For NaNbSe2 (P6_3/mmc), the thickness of a film with (11-20) faces giving a surface energy of 1.52 J/m² within 0.01 J/m² is sought through PET-OMAD-S+D3(BJ) calculations in UPET. The accessible settings are limited to 3.5, 5.3, 7 and 8.8 Å.

A first calculation at 7 Å returns 1.50 J/m². The value falls short of the target. Since a single run gives no direction, we try 5.3 Å next, obtaining 1.39 J/m². Going back the other way to 8.8 Å gives 1.52 J/m². Since this matches the target of 1.52 J/m² within the tolerance, no further runs are needed.